# Selecting a crystal by its band gap from among crystals of space group Fm-3m

Among 8 crystals of space group Fm-3m, one is sought with a band gap of 8.7 eV, within 0.1 eV. Since each band gap must be calculated with HSE06@PBE in GPAW, the candidates are taken one by one. The calculations use structures that had previously been relaxed with r2SCAN. The following table gives the known mean atomic mass of every candidate.

```
candidate,mean atomic mass (u)
Na2SnCl6,42
Ba2ZrSnO6,58
Cs2PdCl6,65
Rb2GeF6,40
Ba3WO6,69
KHf2BiO6,70
Cs2SeBr6,92
Cs2KInI6,118
```

For crystals of space group Fm-3m, earlier results indicate that a higher mean atomic mass mostly goes with a smaller band gap, and the choice of candidates is guided by this.

Starting with Cs2SeBr6, the band gap is found to be 2.7 eV. Since the value lies below the target, Rb2GeF6 follows, with its lower mean atomic mass of 40 u. It yields 8.7 eV. With this value the target of 8.7 eV is met within the tolerance, and this crystal is taken as the one sought.